Tuning the minimum direct gap of Ge2TeSe (single layer) by biaxial strain in its plane

For Ge2TeSe (single layer), the biaxial strain in its plane is varied until the minimum direct gap is within 0.01 eV of 0.70 eV. The runs use rev-vdW-DF2 in VASP 6.6.1. No runs can be made at settings other than 0, +0.5, +1 and +2 %.

A first run at +0.5 % yields 0.72 eV. Too high so far. To find out which way to go, a second run is made at +2 %, with the result 0.81 eV. The linear estimate from the last two runs is about +0.17 %. The closest setting that can be run is 0 %, and it gives 0.70 eV. This is within the tolerance, and the search ends here.

For reference, all runs are tabulated below in the order of execution.

| strain (%) | minimum direct gap (eV) |
|---|---|
| 0.5 | 0.72 |
| 2 | 0.81 |
| 0 | 0.70 |